Tuning the volume per atom of CoSbS (P2_13) by strain along [001] under uniaxial stress

For CoSbS (P2_13), we need the strain along [001] under uniaxial stress at which its volume per atom comes to 16.52 Å³ within 0.01 Å³. We find it with PBE runs in VASP 6.6.1. The available settings are -1.5, -1, -0.5 and 0 %, and runs are limited to these.

At 0 %, the first result is 16.63 Å³. It is known that stretching a crystal usually gives it more volume. As the current value is too high, the search moves to −0.5 % and obtains 16.57 Å³.

Linearly, the last two runs point to about −0.92 %. Running at −1 %, the nearest available, yields 16.52 Å³. The target of 16.52 Å³ is thus met within the tolerance after three runs.